Searching crystals that contain tin for a target minimum direct gap

Which of 14 crystals that contain tin has a minimum direct gap of 1.3 eV, within 0.1 eV? We calculate the minimum direct gap for one candidate at a time with r2SCAN in the unnamed plane-wave code. Before the calculations, each structure was relaxed using rVV10.

Each candidate's mean atomic mass is already available. The table lists it.

| candidate | structure | mean atomic mass (u) |
|---|---|---|
| SnO | P4/nmm | 67 |
| GeSn3O4 | P4mm | 62 |
| Sn2S3 | Pnma | 67 |
| ZnSnTeSe | R3m | 98 |
| MgSn3O4 | P4mm | 56 |
| GeSnSe2 | Pmc2_1 | 87 |
| Sn2SeS | Amm2 | 87 |
| ScGeSnSbSe5 | P3m1 | 84 |
| SnO | Pmn2_1 | 67 |
| SnO | wurtzite | 67 |
| CdSnO2 | P4/nmm | 66 |
| GeSnSb4Se8 | C2/m | 94 |
| Sn3Se2S4 | P-3m1 | 71 |
| CdSn5O6 | Cmm2 | 67 |

Earlier results for crystals that contain tin show that those with a higher mean atomic mass mostly have a smaller minimum direct gap. This guides the choice of the next candidate.

1. Starting with CdSnO2, we get 1.5 eV.
2. This is too high, so the next candidate has a higher mean atomic mass: Sn3Se2S4, with 71 u. It gives 1.3 eV.

This crystal meets the target of 1.3 eV, and the search stops here.